I wanted to find the strain along the line at right angles to a shortest lattice vector under uniaxial stress at which Cu2WS4 (single layer) had a band gap of 1.577 eV, to within 0.004 eV, and ran PBEsol calculations in GPAW 26.7.0 to find it. Only the settings 0, +1, +2 and +4 % were available for runs, so I could not check anything in between.

At 0 %, the first result was 1.597 eV.

The result from the first run, made at an end setting, was too high. Because no setting existed past that end, the search could only continue in one direction, and +1 % gave 1.584 eV.

From a linear estimate based on the last two runs, the target lay at about +1.5 %. I used +2 %, the nearest setting available, and got 1.565 eV.

Neither +1 % nor +2 % gave a result within the tolerance, although these two neighbouring settings straddled 1.577 eV. Interpolating linearly between them gave about +1.4 %. Of the two, +1 % came closest with 1.584 eV.

Here are all the runs described above, in the order I ran them:

```
strain (%)  band gap (eV)
0                   1.597
1                   1.584
2                   1.565
```